Question: which of 13 crystals of space group P-3m1 has a mean nearest-neighbour distance of 2.4490 Å, within 0.0500 Å? The mean nearest-neighbour distance is calculated with PET-OMat-S in UPET, one candidate at a time.

Each candidate is listed with its mean atomic mass, which is already known.

```
candidate   mean atomic mass (u)
K3I2Br                      75.2
Al2FeF9                     23.4
YAl2N3                      30.8
Mn2Pd                       72.1
Fe2Ni3                      57.6
SrGa2H2                     45.8
PdPt2                      165.5
Ti3MoGe2                    64.1
TiTa2CN2                    75.0
HgPb2Te2Se                 158.2
ZnNiTe2                     94.8
LiIrS2                      65.8
TaNb3Mo2                   108.6
```

The selection uses a trend seen in earlier results for crystals of space group P-3m1: a higher mean atomic mass mostly comes with a larger mean nearest-neighbour distance.

1. Al2FeF9 is taken first. Result: 1.8330 Å.
2. The value is below the target. The next candidate, K3I2Br, has a higher mean atomic mass (75.2 u) and gives 3.4893 Å.
3. A straight line through the previous two results gives a mean atomic mass of about 42.7 u for the target. Next is SrGa2H2 (45.8 u), the nearest remaining, with 1.8913 Å.
4. From the last two results, a linear estimate places the target at a mean atomic mass of about 56.1 u. The candidate nearest to this is Fe2Ni3, with a mean atomic mass of 57.6 u. It gives 2.4932 Å.

This meets the target within the tolerance, and the search among the crystals ends here.